The maximum zone-centre phonon frequency without LO shift of crystals of space group P3m1: a targeted search

Which of 16 crystals of space group P3m1 has a maximum zone-centre phonon frequency without LO shift of 220.12 cm⁻¹, within 20.00 cm⁻¹? We answer this by calculating one candidate at a time with PBEsol in the unnamed plane-wave code. The table below lists the bulk modulus of each candidate, known from earlier calculations.

```
candidate   bulk modulus (GPa)
Al3CoCu                    134
NiCuSn                     111
Ga6SbP5                     75
Ta3MoC2                    274
MnFeNi                     282
NbAlC2                     191
ZrHfTiN3                   276
Ga6AsPN4                   124
AlGaCO                     127
ZnCdHgSe3                   54
AlB5As2P4                  132
NiAuPdSn                   124
Zn2BeSe2S                   72
Al6Sb2AsP3                  70
Hf2NbC2N                   276
TaMo2CN2                   366
```

To guide the choice, we rely on a trend seen in earlier results for crystals of space group P3m1: where the bulk modulus is higher, the maximum zone-centre phonon frequency without LO shift is mostly higher as well.

1. The first candidate is Al6Sb2AsP3. Its maximum zone-centre phonon frequency without LO shift comes out as 442.00 cm⁻¹.
2. That is too high, so a crystal with a lower bulk modulus is next: ZnCdHgSe3, with a bulk modulus of 54 GPa. It gives 213.80 cm⁻¹.

This value matches the target of 220.12 cm⁻¹, so the crystal is the one sought, and we stop here.